**Tuning the volume per atom of VCoO4 (Cmmm) by biaxial strain in the (100) plane**

Target: volume per atom of VCoO4 (Cmmm) equal to 9.29 Å³, tolerance 0.03 Å³. Variable: biaxial strain in the (100) plane. Method: r2SCAN. Program: VASP 6.6.1. Runs are available only at the following settings: -2, -1, 0, +1 and +2 %.

At 0 %, the calculated value is 9.08 Å³.

The current result is too low. It is known that stretching a crystal usually gives it more volume. Accordingly, +2 % is chosen next. Result: 9.38 Å³.

Assuming a linear dependence between the last two runs gives +1.4 %. The closest setting available, +1 %, yields 9.23 Å³.

No available setting meets the tolerance. The target of 9.29 Å³ falls between the results for +1 % and +2 %, which are adjacent settings. Closest result: 9.23 Å³, with +1 %. A straight line between the two results gives the target at approximately +1.4 %.